The target is a volume per atom of 10.737 Å³ for TaNb3Ga4O16 (C2), with an accepted deviation of 0.010 Å³. The required strain along [001] under uniaxial stress is found from a series of PET-OMat-S+D3(BJ) calculations in UPET. No setting other than -3.6, -2.4, -1.2 and 0 % can be used in a run.

The search is started at 0 %, where 10.900 Å³ is found. The next setting is -2.4 %, since the value so far is too high and stretching a crystal usually gives it more volume. The run with -2.4 % returns 10.764 Å³. Moving on in the same direction, a run at -3.6 % is made, giving 10.697 Å³. Neither -3.6 % nor -2.4 % gives a result within the tolerance, although the target of 10.737 Å³ lies between their results and no setting exists between them. The nearest result is 10.764 Å³, obtained for -2.4 %. By straight-line interpolation, the target would be reached at about -2.9 %.